### The pressure required for a chosen change in volume per atom in TaVO5 (Cmmm)

For TaVO5 (Cmmm), which pressure brings the change in volume per atom to −3.561 %, within 0.200 %? Each trial is an r2SCAN calculation in the unnamed plane-wave code. The available settings are 1.5, 3, 4.5 and 6 GPa. There are no runs at any other setting.

At 3 GPa, the result is −2.036 %. Too high, and one run alone gives no direction. At 4.5 GPa the result is −3.026 %.

A straight line through the last two runs reaches the target at about 5.3 GPa. The nearest available setting is 6 GPa, which gives −4.002 %. 4.5 GPa and 6 GPa are neighbouring settings, and the target of −3.561 % lies between their results. Neither result is within the tolerance, so no setting qualifies. The closest is 6 GPa, at −4.002 %. A straight line between the two results reaches −3.561 % at about 5.3 GPa.